### Search for a given Drude plasma energy among crystals of two elements

The aim is to identify, among 9 crystals of two elements, a crystal whose Drude plasma energy is 3.79 eV within 0.10 eV. Calculations with WC in FLEUR MaX-R8.1 are performed on one candidate at a time. The atomic positions and cell shapes were taken from earlier relaxations carried out with PBEsol. For each candidate the Fermi velocity is known from prior calculations, as set out below.

\begin{tabular}{lrr}
\hline
candidate & structure & mean Fermi velocity (×10⁵ m/s) \\
\hline
YCu & CsCl type & 5.843 \\
CuMo & P4/mmm & 5.778 \\
LaTe & rock salt & 6.478 \\
AlAg & R-3m & 9.398 \\
MoP & WC type & 6.259 \\
ZnAu & CsCl type & 15.239 \\
ZrH2 & I4/mmm & 4.545 \\
LuAu & CsCl type & 7.191 \\
LuH2 & fluorite & 7.167 \\
\hline
\end{tabular}

In crystals of two elements, a higher Fermi velocity has usually been associated with a higher Drude plasma energy. This observation, limited to crystals of two elements, guides the order in which candidates are examined.

The initial candidate, AlAg, gives a value of 8.09 eV. Since the value exceeds the target, the search turns to a crystal with a lower Fermi velocity, namely ZrH2 (4.545 ×10⁵ m/s). The result is 3.73 eV. The result matches the target of 3.79 eV, so this crystal is the one sought, found after two runs.